Which of 11 crystals of space group P6_3/mmc has a c-axis product of resistivity and mean free path of 97.28 ×10⁻¹⁶ Ω m², within 4.00 ×10⁻¹⁶ Ω m²? To find out, the c-axis product of resistivity and mean free path was calculated for one candidate after another with r2SCAN in the unnamed code.

Values of the volume per atom from earlier calculations are available for all the candidates and are listed in the table.

| candidate | volume per atom (Å³) |
|---|---|
| SrRhAs | 23.11 |
| Rh | 13.74 |
| Ti2Al | 16.45 |
| SrPtAs | 23.72 |
| Ti2S | 16.06 |
| SrZnSi | 23.83 |
| Hf2S | 19.38 |
| IrB2 | 9.50 |
| Zr2S | 20.44 |
| OsB2 | 9.03 |
| RuB2 | 8.86 |

Previous results indicate that, for crystals of space group P6_3/mmc, those with a larger volume per atom tend to have a larger c-axis product of resistivity and mean free path as well. I used this to select the candidates.

The calculation for Zr2S, the first candidate, gives 22.90 ×10⁻¹⁶ Ω m². As this is too low, a crystal with a larger volume per atom was needed, and SrZnSi, at 23.83 Å³, gives 175.41 ×10⁻¹⁶ Ω m². The last two results give a linear estimate of about 22.09 Å³ for the volume per atom. Among those left, SrRhAs comes nearest at 23.11 Å³, and its result is 59.06 ×10⁻¹⁶ Ω m². The result falls short of the target, so SrPtAs was chosen for its larger volume per atom (23.72 Å³). It gives 94.75 ×10⁻¹⁶ Ω m². This is within the tolerance, so this crystal is the one that was being looked for.